Among 12 crystals of two elements, one is wanted with a band gap of 1.93 eV, give or take 0.20 eV. The band gap comes from PBEsol0 calculations in the unnamed code, run for one candidate at a time. The crystal structures were relaxed with PBE before these calculations.

The table below gives the known mean atomic mass for each candidate.

| candidate | structure | mean atomic mass (u) |
|---|---|---|
| SnO2 | P3_221 | 50 |
| ZnF2 | rutile | 34 |
| TiO2 | P3_221 | 27 |
| CsAu | CsCl type | 165 |
| ZnS | P6_3mc | 49 |
| Rh2O3 | R-3c | 51 |
| InAs | zinc blende | 95 |
| WO3 | ReO3 type | 58 |
| BAs | zinc blende | 43 |
| MoO3 | ReO3 type | 36 |
| La2O3 | P-3m1 | 65 |
| RbAu | CsCl type | 141 |

For crystals of two elements, earlier results point to a simple pattern: the mean atomic mass and the band gap tend to move in opposite directions. A higher mean atomic mass mostly means a smaller band gap, and the choice follows from that.

The first crystal calculated is WO3. Its band gap is 2.30 eV.

Too high. Moving to a higher mean atomic mass, the next choice is La2O3 (65 u), which yields 6.02 eV.

This does not follow the rule of thumb: La2O3 moves away from the target. Other factors besides the mean atomic mass play a part, so more candidates are tried. To bring the value down, a crystal with a higher mean atomic mass is needed. CsAu, with a mean atomic mass of 165 u, gives 1.82 eV.

With 1.82 eV, CsAu meets the target of 1.93 eV, after three runs.